Here we have 12 crystals of three elements, and we want the one whose estimated Vickers hardness is 11.7 GPa, give or take 0.3 GPa. The estimated Vickers hardness of each candidate gets calculated with PET-MAD-S 1.6 in UPET, one after the other.

The table below lists the bulk modulus of each candidate, known from earlier calculations.

\begin{tabular}{lrr}
\hline
candidate & structure & bulk modulus (GPa) \\
\hline
Al7As5P2 & R3m & 70.7 \\
Ga2SbP & P-4m2 & 60.9 \\
Si2GeSn5 & I-42m & 50.4 \\
In5Sb4As & I-4m2 & 45.9 \\
GaIn2N3 & I-4m2 & 152.1 \\
Al7As6P & R3m & 69.5 \\
In6SbAs5 & Pm & 52.7 \\
Si7GeSn2 & Imm2 & 73.3 \\
In4AsP3 & Cm & 62.7 \\
GaAlN2 & P-4m2 & 198.2 \\
Si5Ge2C3 & P3m1 & 132.5 \\
In3P2N & P3m1 & 79.6 \\
\hline
\end{tabular}

We can lean on earlier results here. For crystals of three elements, a higher bulk modulus mostly comes with a higher estimated Vickers hardness.

Starting with In3P2N, we get an estimated Vickers hardness of 5.2 GPa. The result lies below the target. The next candidate therefore has a higher bulk modulus, namely Si5Ge2C3 at 132.5 GPa, and gives 11.7 GPa. Here we have it: this crystal is the one we wanted.